**Progress on matching a set change in volume per atom among chlorine-doped crystals**

We have been working through 10 chlorine-doped crystals to find one with a change in volume per atom of 1.6 %, within 0.3 %, by calculating the change in volume per atom of each candidate in turn with r2SCAN in GPAW 26.7.0. For each of the candidates, the distance to the site's neighbours is available from previous calculations, as shown below.

```
candidate   crystal structure                      defect  mean distance to neighbours (Å)
Ba3HfTi2O9               Pmm2  Cl-doped, cell of 30 atoms                           2.4833
Pb3TeS2                 P-3m1  Cl-doped, cell of 24 atoms                           3.2192
BaBrF                  P4/nmm  Cl-doped, cell of 24 atoms                           3.3912
ZnCdO2                    R3m  Cl-doped, cell of 28 atoms                           2.5265
CsH                 CsCl type  Cl-doped, cell of 32 atoms                           3.4162
WMo3C4               P6_3/mmc  Cl-doped, cell of 32 atoms                           2.3962
SiC                  wurtzite  Cl-doped, cell of 36 atoms                           2.4143
Li2Se            antifluorite  Cl-doped, cell of 48 atoms                           2.7400
Zr3TiO8                 I-42m  Cl-doped, cell of 24 atoms                           2.5847
MgSn2Se2S               P-3m1  Cl-doped, cell of 24 atoms                           3.0149
```

Since earlier work on chlorine-doped crystals found that a larger distance to the site's neighbours usually accompanies a smaller change in volume per atom, the candidates were chosen with this in mind.

Our starting point was Cl-doped Ba3HfTi2O9, for which the calculation gave 6.3 %.

The result was too high. We therefore chose a candidate with a larger distance to the site's neighbours, Cl-doped Pb3TeS2 with 3.2192 Å, and obtained -0.8 %.

Drawing a straight line through the two most recent results points to a distance to the site's neighbours of roughly 2.9704 Å. Among the candidates left, Cl-doped MgSn2Se2S lies closest, at 3.0149 Å, and its calculation returned 1.5 %.

That matches the target of 1.6 %, and the search was complete.